We search for the biaxial strain in the (001) plane that brings the volume per atom of Ti3MoSi3Ge (Pm) to 14.831 Å³ within 0.030 Å³, using PBEsol in GPAW. Runs are available at -2, -1, 0, +1 and +2 % and at no other setting.

At -2 %, the first calculation yields 14.332 Å³. It is known that stretching a crystal usually gives it more volume. As the present result is too low, the search continues with 0 % and finds 14.612 Å³. A straight line through the two latest points meets the target near +1.6 %. At +2 %, the closest available setting, we obtain 14.932 Å³. The linear estimate from the last two runs points to about +1.4 %, so we run at +1 %, the closest available setting. It yields 14.771 Å³. Settings +1 % and +2 % are neighbours, and their results enclose the target of 14.831 Å³. Neither result lies within the tolerance, so the search stops without a match. The nearest result belongs to +1 % (14.771 Å³), and a straight line between the two reaches 14.831 Å³ at roughly +1.4 %.